This section searches for the strain along [1-100] under uniaxial stress that brings the volume per atom of Mg2TiSiO6 (R3) to 9.409 Å³, within 0.007 Å³. All runs use PET-MAD-S 1.6 in UPET 0.3.1. Our runs are limited to the settings -3, -2, -1 and 0 %.

We begin with a run at -3 %, which gives 9.318 Å³. So far the result is too low. We know that stretching a crystal usually gives it more volume. This points to -2 %, which yields 9.361 Å³. A linear estimate from the last two points puts the target at about -0.9 %. The closest setting available is -1 %, and it yields 9.405 Å³. The search stops here, with three runs in total, because this value matches 9.409 Å³ closely enough.